## Finding the share of In replaced by Ga that gives AlIn2Sb2As (F222) the wanted mean nearest-neighbour distance

We look for the share of In replaced by Ga that gives AlIn2Sb2As (F222) a mean nearest-neighbour distance of 2.710 Å, within 0.003 Å, using r2SCAN calculations in VASP. For this exercise, the available settings are limited to 0, 25, 50, 75 and 100 %.

The search begins at 0 %, which gives 2.801 Å. Since the starting setting was an extreme one and its result came out too high, the search can only move in one direction. Trying 25 % gives 2.751 Å. From a linear estimate based on the last two runs, the target lies near 45 %. The closest setting we can use is 50 %, giving 2.743 Å. The last step went the right way but not far enough, so the next run is at 100 %. It gives 2.710 Å. That is close enough to 2.710 Å to lie within the tolerance, so the search stops after four runs.

To summarise, the next table shows all of these runs in the order they were performed.

| share replaced (%) | mean nearest-neighbour distance (Å) |
|---|---|
| 0 | 2.801 |
| 25 | 2.751 |
| 50 | 2.743 |
| 100 | 2.710 |